This study addressed the shear strain between [110] and [001] required for a mean nearest-neighbour distance of 2.5398 Å in Ga2InSbAs2 (I-4m2), within 0.0007 Å. The mean nearest-neighbour distance was calculated with PBEsol using GPAW. Only the settings 0, +1.2, +2.4 and +3.6 % were available for the calculations.

At 0 %, the initial run resulted in 2.5450 Å. With the first result too high at an end of the available range, all remaining candidates lay on a single side. +2.4 % was tried next and gave 2.5375 Å.

Drawing a straight line through the last two points gave an estimate of about +1.7 %. The nearest available setting was +1.2 %, which gave 2.5412 Å. No available setting met the target. The target of 2.5398 Å lay between the results for +1.2 % and +2.4 %, which are neighbouring settings, but neither result fell within the tolerance. The closest was +1.2 %, with 2.5412 Å. Linear interpolation between the two results placed the target at about +1.7 %.